Exercise: which of 13 crystals of space group P-4m2 has an elastic constant C11 of 267.98 GPa, within 10.00 GPa? The elastic constant C11 is calculated one candidate at a time with PBEsol in VASP 6.6.1. From earlier calculations, the candidates have the following mean nearest-neighbour distance:

| candidate | mean nearest-neighbour distance (Å) |
|---|---|
| Mg2ZnCdTe4 | 2.7372 |
| CsRbMgSe2 | 3.0073 |
| ZnCd2HgTe4 | 2.7504 |
| YScN2 | 2.1513 |
| ZnCd2HgS4 | 2.4585 |
| ZnCd2HgSe4 | 2.5730 |
| GaIn3As4 | 2.5768 |
| AlBN2 | 1.6926 |
| B2AsP | 1.9953 |
| AlInP2 | 2.4202 |
| CdHgS2 | 2.5324 |
| MgZnTe2 | 2.6803 |
| Hg4Se3S | 2.6226 |

Among crystals of space group P-4m2, a larger mean nearest-neighbour distance mostly goes with a lower elastic constant C11, according to earlier results. The search uses this rule.

1. Start with AlBN2. The result is 565.12 GPa.
2. The value exceeds the target, so the choice moves to a larger mean nearest-neighbour distance. ZnCd2HgS4 (2.4585 Å) gives 96.79 GPa.
3. A straight line through the last two results puts the target at a mean nearest-neighbour distance of about 2.1785 Å. Of the remaining candidates, YScN2 comes nearest (2.1513 Å). It gives 197.67 GPa.
4. The line through the two most recent results reaches the target near a mean nearest-neighbour distance of 1.9372 Å. We take B2AsP (1.9953 Å) and obtain 362.45 GPa.

After four runs, the interval for mean nearest-neighbour distance has narrowed to 1.9953 Å to 2.1513 Å. This follows from the results and from the rule used to choose each candidate. Since no untried candidate lies in the interval, no further run is made. The closest value found was 197.67 GPa, obtained for YScN2.